# Band gap as a selection criterion for crystals that contain phosphorus

Calculations with SCAN in VASP are carried out on 13 crystals that contain phosphorus, one at a time, to find one with a band gap of 1.339 eV, within 0.060 eV. All calculations were performed on structures that had been relaxed beforehand with r2SCAN. The table below gives the known mean atomic mass of every candidate.

| candidate | structure | mean atomic mass (u) |
|---|---|---|
| Al2B2SbP3 | Amm2 | 36.3 |
| TaNb3P4 | Pmm2 | 72.9 |
| K4CdAsP | R3m | 53.5 |
| YPO4 | I4_1/amd | 30.6 |
| Y3InP2N2 | P4/mmm | 58.9 |
| CdGeP2 | P-4m2 | 61.7 |
| AlGa2InP4 | Amm2 | 50.6 |
| B3AsP2 | P3m1 | 28.2 |
| GaSbAsP | R3m | 74.3 |
| Au2P3 | C2/m | 97.4 |
| Ga2AsP | Pm | 61.3 |
| Nb2PC | P6_3/mmc | 57.2 |
| WP | wurtzite | 107.4 |

Earlier results for crystals that contain phosphorus show that those with a higher mean atomic mass mostly have a smaller band gap. This relation is used to guide the choice of candidates. The first candidate is WP, whose band gap comes out as 0.000 eV. Being below the target, this result points to a crystal with a lower mean atomic mass. GaSbAsP, whose mean atomic mass is 74.3 u, gives 0.244 eV. Since the result falls short of the target, the next candidate should have a lower mean atomic mass. Y3InP2N2, at 58.9 u, is selected and yields 0.000 eV. Contrary to expectation, the result for Y3InP2N2 is further from the target. The mean atomic mass alone does not account for the behaviour, and the search continues. As the result is too low, a candidate with a lower mean atomic mass is taken next. For Al2B2SbP3 (36.3 u), the calculation gives 0.174 eV. This is too low, so a crystal with a lower mean atomic mass is chosen next: B3AsP2, with a mean atomic mass of 28.2 u. It gives 1.331 eV. The value agrees with the target of 1.339 eV within the tolerance, so this crystal is the one being looked for.